Search among crystals of two elements for a target elastic constant C44

A crystal with an elastic constant C44 of 28.5 GPa, within 2.0 GPa, is sought among 12 crystals of two elements. One candidate at a time is calculated with MACE-MPA-0 in MACE 0.3.16. The table below gives the volume per atom of each candidate. All values come from earlier calculations.

```
candidate            volume per atom (Å³)
YP (rock salt)                       22.8
Si11Pb (P3m1)                        21.9
SrSi2 (CdI2 type)                    23.3
Cu2Mo (P6/mmm)                       13.0
Si9C (R3m)                           18.5
RhPb (P6/mmm)                        21.5
LiGa3 (Cu3Au type)                   17.0
GeTe (R3m)                           28.6
ScNi3 (Cu3Au type)                   12.8
TiCu (R-3m)                          14.5
LaIn6 (P4/nbm)                       27.9
BaAl2 (cubic Laves)                  25.9
```

The choice of candidates is guided by earlier results for crystals of two elements. In these, the elastic constant C44 is mostly lower when the volume per atom is larger. Candidate 1 is RhPb. Its elastic constant C44 is 34.2 GPa. The value lies above the target. The next choice is YP, with a larger volume per atom of 22.8 Å³. It gives 47.9 GPa. The result for YP moved away from the target, against the rule of thumb. The volume per atom is therefore not all that counts. Since the value is too high, GeTe is taken next for its larger volume per atom of 28.6 Å³. The result is 13.8 GPa. The last two results, joined by a straight line, point to a volume per atom of about 26.1 Å³. BaAl2 is nearest among those left (25.9 Å³) and gives 27.4 GPa. This crystal is the one that was sought. Its value matches the target of 28.5 GPa within the tolerance.